Finding the biaxial strain in the (111) plane that gives BN (zinc blende) its target density

Goal: find the biaxial strain in the (111) plane at which the density of BN (zinc blende) reaches 3.40 g/cm³, within 0.01 g/cm³. We run CHGNet 0.3.0 calculations in the chgnet package. We can run the calculations only at -1.5, 0, +1.5 and +3 %.

We begin with 0 %, which yields 3.47 g/cm³.

The current value is too high. Because stretching a crystal usually lowers its density, the search continues with +1.5 % and gets 3.40 g/cm³. That is within the tolerance. The search takes two runs in total.